The question here is which of the 10 crystals of space group R-3m comes to a density of 8.070 g/cm³, to within 0.300 g/cm³. Calculations are done one candidate at a time, with PBE in GPAW 26.7.0. The candidates and their previously known mean atomic mass are listed here.

| candidate | mean atomic mass (u) |
|---|---|
| RbLaCl4 | 61.03 |
| CoIr | 125.58 |
| Hf2PN | 100.49 |
| Sc3InFe2S8 | 44.13 |
| BaSrCl2F2 | 55.64 |
| Fe5Pd3Pt2 | 98.86 |
| LaY | 113.91 |
| In2TeS | 97.32 |
| Cd | 112.41 |
| K4ZnAs2 | 53.09 |

Among crystals of space group R-3m, a higher mean atomic mass has mostly gone with a higher density in earlier results. The search used this as a guide.

First candidate: In2TeS, 6.058 g/cm³.

As the result falls short of the target, the next candidate has a higher mean atomic mass. Cd (112.41 u) yields 7.982 g/cm³.

This crystal is therefore the one sought, and the search ends here.